Finding a target minimum direct gap among crystals of three elements

Which of 9 crystals of three elements has a minimum direct gap of 1.23 eV, within 0.08 eV? I calculate the minimum direct gap with r2SCAN in the unnamed plane-wave code, one candidate at a time.

From earlier calculations I already know the volume per atom of every candidate:

```json
[
  {"candidate": "ZnSnP2", "structure": "P-4m2", "volume per atom (Å³)": 22.575},
  {"candidate": "Ga3AlN4", "structure": "R3m", "volume per atom (Å³)": 11.137},
  {"candidate": "InAgS2", "structure": "Pna2_1", "volume per atom (Å³)": 24.652},
  {"candidate": "CdSiO3", "structure": "Imm2", "volume per atom (Å³)": 9.747},
  {"candidate": "TaCd2N3", "structure": "C2/m", "volume per atom (Å³)": 12.578},
  {"candidate": "HgCdTe2", "structure": "Pmc2_1", "volume per atom (Å³)": 35.407},
  {"candidate": "Sn5PbTe6", "structure": "C2/m", "volume per atom (Å³)": 32.781},
  {"candidate": "Lu2SnTe", "structure": "I-42d", "volume per atom (Å³)": 39.476},
  {"candidate": "YCN", "structure": "C2/m", "volume per atom (Å³)": 14.175}
]
```

Among crystals of three elements, earlier results show that a larger volume per atom mostly comes with a smaller minimum direct gap. So I use the volume per atom to decide which candidate to try.

I begin the search with TaCd2N3 and obtain 1.57 eV. Since the value is too high, I move to YCN, whose volume per atom is larger at 14.175 Å³. The result is 1.44 eV. Too high. The next candidate should have a larger volume per atom, so I pick ZnSnP2 (22.575 Å³), which gives 0.93 eV. At this point I have to report that the search found nothing. From the rule I followed and the results collected, the volume per atom of the wanted crystal should lie between 14.175 Å³ and 22.575 Å³. No candidate still on my list has a volume per atom in that range. For comparison, the closest result was YCN's, 1.44 eV.